**Memo: strain along [010] under uniaxial stress needed to reach a target band gap for BiSI (Pnma)**

The task is to locate the strain along [010] under uniaxial stress at which BiSI (Pnma) reaches a band gap of 3.12 eV, with a tolerance of 0.01 eV. Calculations were done with PBE0@PBE in GPAW 26.7.0. Before these calculations, all structures were relaxed using PBE+D3(BJ). Runs are available only at -1.5, 0, +1.5 and +3 %.

The first run, at 0 %, gives 3.09 eV.
Since the value is too low and the direction is not yet known, a second run was made at -1.5 %. It gives 3.12 eV.
Since this is within tolerance, the search ends after two runs.